**Matching a target minimum direct gap among crystals that contain germanium**

The aim is to find, among 14 crystals that contain germanium, one whose minimum direct gap is 1.16 eV within 0.20 eV. Candidates are done one at a time, with r2SCAN in VASP. Earlier calculations give the formation energy for each candidate. They are listed below.

| candidate | formation energy (eV/atom) |
|---|---|
| ZrHfGe2O8 (C222) | -2.7285 |
| HfGeSn2N4 (Cm) | -0.4684 |
| Y2GeTe4 (I-4m2) | -1.1260 |
| Li4SiGeS6 (P1) | -1.1407 |
| Ge7C5 (R3) | 0.5401 |
| CdCu2GeSe4 (I-4) | -0.4064 |
| SiGe9 (R3m) | 0.0095 |
| CdGeO3 (R-3) | -1.6617 |
| TiSi2GeO8 (Pm) | -2.7210 |
| TiGeO4 (R-3m) | -2.4736 |
| TlGeI3 (R3m) | -0.5926 |
| ZrGe2O6 (C222) | -2.3039 |
| SiGe3 (P2_1/m) | 0.0247 |
| Mg4GeSnO8 (P2/m) | -2.5213 |

For crystals that contain germanium, earlier results link formation energy and minimum direct gap. A higher formation energy usually comes with a smaller minimum direct gap. The next candidate is chosen on this basis.

First comes Mg4GeSnO8, with a minimum direct gap of 3.93 eV. This is above the target. A candidate with a higher formation energy is needed, and TlGeI3 (-0.5926 eV/atom) is chosen. It gives 1.09 eV. Its value meets the target of 1.16 eV. This is the crystal that was looked for.